The search covers 16 films that contain silicon and seeks a work function of 3.695 eV, within 0.050 eV. The work function of each candidate is calculated separately with PBEsol in VASP.

Earlier calculations provide the mean nearest-neighbour distance for all candidates. These values are collected below.

```
candidate         crystal structure                    film  mean nearest-neighbour distance (Å)
BaSi2(11-20)                 P6/mmm                  12.3 Å                                2.714
TiWSi4(010)                    Amm2                   8.4 Å                                2.524
SrHfRu4Si4(010)                C2/m                   6.2 Å                                2.469
VWSi4(010)                     Cmmm                   7.8 Å                                2.501
TiSi(100)                      Cmmm                  16.3 Å                                2.611
Fe2Co3Si4(111)                    –  9 Å, Fe at the surface                                2.272
Pt2Si3(0001)               P6_3/mmc                   6.0 Å                                2.401
VCoSi(110)             half-Heusler                   9.5 Å                                2.264
SiPbC2(11-20)                   R3m                   8.5 Å                                1.947
CoNiSi4(100)                   C2/m                  18.5 Å                                2.283
ZrIr2MoSi2(010)              Pmc2_1                  14.5 Å                                2.465
Si2GeC(11-20)                   R3m                   8.8 Å                                2.004
SiGePbC(11-20)                 P3m1                   5.7 Å                                2.070
Mg6SiGe2(001)                  Immm                   6.7 Å                                2.721
ZrHfPdPtSi2(010)             Pmc2_1                  22.6 Å                                2.548
PdPtSi2(010)                 P2_1/m                   7.1 Å                                2.379
```

Within films that contain silicon, earlier results link a larger mean nearest-neighbour distance to a smaller value of work function in most cases. The candidates are chosen accordingly.

For BaSi2(11-20), the first candidate, the calculation gives 3.090 eV.

To raise the value, the next candidate is Pt2Si3(0001), with a smaller mean nearest-neighbour distance of 2.401 Å. Its result is 4.222 eV.

A linear estimate from the last two results puts the target near a mean nearest-neighbour distance of 2.547 Å. The nearest remaining candidate is ZrHfPdPtSi2(010) (2.548 Å), which yields 3.668 eV.

This crystal matches the target 3.695 eV, so the search stops here after three runs.